### Biaxial strain in the (001) plane and the density of Ba2ZrHfO6 (Fm-3m)

Question: at which biaxial strain in the (001) plane does the density of Ba2ZrHfO6 (Fm-3m) reach 7.135 g/cm³, within 0.010 g/cm³? Answered by calculations with PET-OMat-S in UPET. Only the settings -1, -0.5, 0, +0.5 and +1 % are available for calculation.

At 0 %, the first run gives 7.085 g/cm³. The value is too low. Given that stretching a crystal usually lowers its density, the appropriate next setting is -1 %. The run with -1 % gives 7.188 g/cm³. The last two runs, joined by a straight line, put the target near -0.49 %. Run at -0.5 %, the closest available: 7.136 g/cm³. This is close enough to the target, and the search ends here after three runs.